Finding the biaxial strain in the (111) plane that gives InAgAuPd (F-43m) a chosen in-plane stress

We want to find the biaxial strain in the (111) plane at which InAgAuPd (F-43m) has an in-plane stress of -4.151 GPa, within 0.400 GPa. To find it, we use calculations with LDA, carried out in VASP 6.6.1. Calculations are available only at the following settings: -1.5, -0.75, +0.75 and +1.5 %.

At +0.75 %, the first calculation gives 2.086 GPa. The value so far is too high. Since more stretching needs more tensile stress, the next setting should lie on the side this indicates, so we try -0.75 %. It gives -2.158 GPa. A straight line through the last two runs reaches the target at about -1.45 %. The nearest available setting is -1.5 %, which gives -4.415 GPa. With this, the target of -4.151 GPa is met within the tolerance, and the search is complete.

For reference, the runs described above are collected in the following table, in the order they were carried out.

```
strain (%),in-plane stress (GPa)
0.75,2.086
-0.75,-2.158
-1.5,-4.415
```